This section determines the strain along [001] under uniaxial stress at which YGaIn2N4 (Pm) attains an effective hole mass of 2.08 mₑ, within 0.01 mₑ, using PBEsol calculations carried out in VASP. Calculations are available at -2, -1, 0 and +1 % and at no other settings.

The search opens with a run at 0 %, which gives 1.91 mₑ. This is too low. Since a single run does not show in which direction to move, a second run is made at +1 %. It gives 1.84 mₑ. A linear estimate from the last two results puts the target near −2.4 %. The closest setting that can be used is −2 %, where the result is 2.08 mₑ. With this result inside the tolerance, the search stops here, having taken three runs.

The complete sequence of runs, as carried out, is summarised in the following table.

| strain (%) | hole mass (mₑ) |
|---|---|
| 0 | 1.91 |
| 1 | 1.84 |
| −2 | 2.08 |